Which of 12 films that contain zinc has an ionisation energy of 4.729 eV, within 0.100 eV? The ionisation energy is calculated with PBEsol in Quantum ESPRESSO, one candidate at a time. The table below gives the band gap of every candidate, taken from earlier calculations.

```
candidate        crystal structure    film  band gap (eV)
Ca2ZnN2(110)                I4/mmm  10.0 Å          0.953
MgZn5O6(10-10)                P31m   9.7 Å          1.575
MgZnCdO3(100)                 Imm2   5.0 Å          1.146
Mg3ZnO4(010)                  C2/m   7.5 Å          1.380
Zn5Se2S3(11-20)                R3m   5.8 Å          2.442
ZnCdHgS3(11-20)               P3m1   8.0 Å          1.420
MnZnCdTe3(010)                Imm2   4.4 Å          0.683
ZnCd3Se3S(010)                  Cm   6.2 Å          1.884
MgZnNF(11-20)                P-6m2   5.3 Å          1.381
NaZnSb(100)                 P4/nmm   8.8 Å          0.159
MgZnTe2(11-20)                P3m1   4.4 Å          2.829
ZnBeHgTe3(010)                  Cm   4.3 Å          1.852
```

Earlier results for films that contain zinc show that those with a larger band gap mostly have a higher ionisation energy. This guides the choice of the next candidate.

MgZnCdO3(100) is calculated first. The result is 5.418 eV.

The value lies above the target, so the next candidate needs a smaller band gap. MnZnCdTe3(010), with 0.683 eV, gives 4.719 eV.

This crystal meets the target, which ends the search after two runs.